At what biaxial strain in the (11-20) plane would the density of AlGaIn2O6 (P-6m2) reach 6.36 g/cm³, within 0.01 g/cm³? Calculations with PBEsol in ABINIT were used to find out. Only a fixed set of settings was available for the simulations: -2, -1, 0, +1 and +2 %.

The initial run was made at 0 % and gave 6.24 g/cm³. The value so far was too low. Since stretching a crystal usually lowers its density, the next run used -2 %, which gave 6.36 g/cm³. This matched 6.36 g/cm³ closely enough, and the search was complete.